### Matching a required mean nearest-neighbour distance among crystals that contain germanium

The search is for a crystal among 10 crystals that contain germanium whose mean nearest-neighbour distance is 2.49 Å, within 0.03 Å. Candidates are calculated one at a time with PBE+D3(BJ) in VASP. The mean atomic mass of each candidate is already known and is listed below.

| candidate | mean atomic mass (u) |
|---|---|
| GeSnF8 (C2/m) | 34.3 |
| SiGe3C2O4 (C2) | 33.4 |
| GaGeSnSb3Se8 (Pm) | 89.9 |
| CaGe2 (CdI2 type) | 61.8 |
| GeSeS (Ima2) | 61.2 |
| ZrGePb2O6 (Amm2) | 67.4 |
| Si3Ge3N8 (R-3m) | 29.6 |
| Ge3Se4S2 (P3m1) | 66.4 |
| LaAlGe (I4_1md) | 79.5 |
| GePbP2 (R3m) | 85.4 |

Earlier results for crystals that contain germanium show that those with a higher mean atomic mass mostly have a larger mean nearest-neighbour distance. This relation guides the choice among the candidates.

The calculation for the first candidate, LaAlGe, yields 2.73 Å. This is too high, so a crystal with a lower mean atomic mass comes next: Ge3Se4S2, with a mean atomic mass of 66.4 u. It gives 2.51 Å. It is thus the crystal that was looked for.